For HfSnO4 (Pmma), we search for the biaxial strain in the (100) plane that gives a minimum direct gap of 3.297 eV within 0.020 eV, using PBEsol in the unnamed plane-wave code. The data set contains runs at -4.5, -3, -1.5 and 0 % only.

A first run at 0 % returns 3.033 eV. The search opens at the extreme setting, and the result falls short of the target. Settings on one side are all that is left, and the next run, at −3 %, yields 3.299 eV. That matches the target of 3.297 eV within the tolerance, and the search ends after two runs.